# Crystals that contain lanthanum: looking for a chosen volume per atom

This search covers 11 crystals that contain lanthanum. The goal is a volume per atom of 12.86 Å³ within 0.70 Å³, and we calculate candidates one at a time using PBE+D3 in CP2K. Below is the mean atomic mass for all candidates, known before the search starts.

```
candidate   structure  mean atomic mass (u)
La2LuAlO6        C2/m                  57.6
LaCuSb2        P4/nmm                 111.5
LaB12           Fm-3m                  20.7
La6ZnPbC2      P4/mmm                 113.0
LaIn3      Cu3Au type                 120.8
La2AlGaO6         R-3                  47.1
NaLaAsI        P4/mmm                  90.9
LaLuO3           P3m1                  72.4
LaCuNCl           R3m                  63.0
La6ZnSiC2      P4/mmm                  95.1
LaZn2            Imma                  89.9
```

Past results for crystals that contain lanthanum point the way: a higher mean atomic mass has mostly come with a larger volume per atom, and the choice follows from that.

To start, we calculate La6ZnSiC2 and get 27.17 Å³.

Being too high, this points towards a lower mean atomic mass. The candidate La2AlGaO6, with a mean atomic mass of 47.1 u, gives 11.55 Å³.

The linear estimate from the last two results is a mean atomic mass of about 51.1 u. We take La2LuAlO6, at 57.6 u the nearest one left, and get 12.87 Å³.

So this is the one, and no further candidates need checking.